**Matching a required refractive index within crystals that contain sulfur**

We search 14 crystals that contain sulfur for a refractive index of 2.58 within 0.03, running PBEsol in VASP 6.6.1 on one candidate after another.

For each candidate, the band gap is known from earlier calculations and appears in the following table.

```
candidate,band gap (eV)
MgS3 (P-42_1m),1.71
AlCuS2 (P6_3/mmc),1.29
MgZnAl4S8 (F-43m),2.41
CdS2 (Pa-3),1.11
Be4CdSe4S (Imm2),2.22
Ca3SeS2 (P-6m2),1.75
TaCu3Se3S (R3m),1.57
MgSc2S4 (spinel),1.45
Mg2Zn2SeS3 (Amm2),2.11
Na7LiS4 (P-43m),2.54
Mg6TeSO12 (R-3),2.83
Ba2SO (P4/mmm),1.53
Na3AsS3 (R3c),2.10
Zn3SeS2 (P6_3mc),1.56
```

The choice draws on earlier results for crystals that contain sulfur: where the band gap is larger, the refractive index is mostly lower.

Starting with TaCu3Se3S, we obtain 2.68. To bring the value down, we pick a crystal with a larger band gap, MgS3 at 1.71 eV. It gives 2.55. This crystal meets the target of 2.58, so the search ends after two runs.